Which of 10 crystals of three elements has a transverse speed of sound of 5.4 km/s, within 0.1 km/s? Transverse speed of sound is calculated one candidate at a time with PBE in VASP 6.6.1.

Each candidate already has a calculated volume per atom, listed below.

```
candidate,volume per atom (Å³)
PtIrW2 (Pmm2),15.329
ScPdSb (half-Heusler),21.639
MgIn2O4 (spinel),13.241
Ti2N2O (I4/mmm),14.322
Al2AsP (Cm),22.142
Sc3GaN4 (Pm-3m),11.219
TaNbB2 (P4/mmm),12.201
Mo2AsP (Pmn2_1),15.533
MgGeN2 (R3m),12.307
Ga2AsN (P-4m2),17.129
```

The choice is guided by earlier results for crystals of three elements: where the volume per atom is larger, the transverse speed of sound is mostly lower.

First candidate: ScPdSb, transverse speed of sound 2.6 km/s. The value lies below the target, and a candidate with a smaller volume per atom is taken: Sc3GaN4 (11.219 Å³), which gives 5.4 km/s. This crystal lies within tolerance of the target, and the search is complete.